Take MgZnO2 (P-4m2). We change its shear strain between [100] and [001] until the band gap is 3.776 eV, within 0.004 eV. The calculations are HSE06@PBE, done in GPAW 26.7.0. Before these calculations, the crystal structures had been relaxed. The method for that was LDA. The catch is that runs exist for 0, +1.8, +3.6 and +5.4 % and for nothing in between.

Start with 0 %. The value comes out at 3.867 eV. With the extreme setting yielding an excessive value in the first run, the remaining candidates all lie on a single side. The subsequent calculation at +3.6 % returns 3.822 eV. The trend is right. We just need more of it, so we run at +5.4 %. That gives 3.779 eV. This is close enough to 3.776 eV. We are done, after three runs.

This table puts every run from the text in one place. It keeps the order in which they ran.

| strain (%) | band gap (eV) |
|---|---|
| 0 | 3.867 |
| 3.6 | 3.822 |
| 5.4 | 3.779 |